# Searching crystals of three elements for a given effective hole mass

We look among 9 crystals of three elements for one whose effective hole mass is 0.208 mₑ, to within 0.050 mₑ. Each candidate is calculated separately with LDA in SIESTA. Structure relaxation was done separately, with PBEsol.

Earlier calculations give the band gap for each candidate, as follows.

```
candidate         band gap (eV)
ZrTiO4 (Cmmm)              2.03
Al2BP3 (I-4m2)             0.73
Ga2CdSe4 (I-4)             1.34
Sc3In5N8 (P-42m)           1.32
Sc3In5N8 (P222)            1.26
Hf3Ge3N8 (P-6)             1.52
GaAlN2 (Cm)                3.09
Sc2AlN3 (R3)               1.25
Al2SbAs (Ima2)             0.49
```

Earlier results for crystals of three elements show that those with a larger band gap mostly have a larger effective hole mass. That guides the choice here.

We start with Sc2AlN3, which gives 0.455 mₑ.

The result is above the target, so we move to a smaller band gap. Al2BP3 has 0.73 eV and gives 0.328 mₑ.

Too high, so we go to a smaller band gap: Al2SbAs (0.49 eV), which gives 0.187 mₑ.

This is the crystal that was sought, with a value matching 0.208 mₑ.